Calculations at the r2SCAN level in VASP 6.6.1 are used here to find, one by one, which of 16 crystals of space group I-4m2 has an effective electron mass of 0.55 mₑ, within 0.03 mₑ.

From earlier calculations, band gap is already known for each candidate:

| candidate | band gap (eV) |
|---|---|
| HfSi2C3 | 0.622 |
| LiLaTa2O7 | 2.780 |
| GaIn2As2P | 0.503 |
| AlIn2SbAs2 | 0.451 |
| ZrHfSiSnO8 | 4.196 |
| CsAlF4 | 7.667 |
| Zn5TeSe4 | 1.577 |
| Ga2CuPSe2 | 0.556 |
| Al3Sb2As | 1.305 |
| ZnCd4Se5 | 1.105 |
| AlIn2As2P | 1.121 |
| AlIn4As5 | 0.481 |
| NbSi2BiO8 | 1.208 |
| In2H2C | 0.787 |
| Sc3Si2N3O4 | 1.802 |
| Al2AgAsSe2 | 1.413 |

For crystals of space group I-4m2, earlier results indicate that effective electron mass is mostly larger where band gap is larger. The search uses this to pick candidates.

The first candidate is Al3Sb2As, with an effective electron mass of 0.18 mₑ. Too low. Next is LiLaTa2O7, whose band gap of 2.780 eV is larger, with a result of 0.54 mₑ. With this result the crystal that was looked for has been found.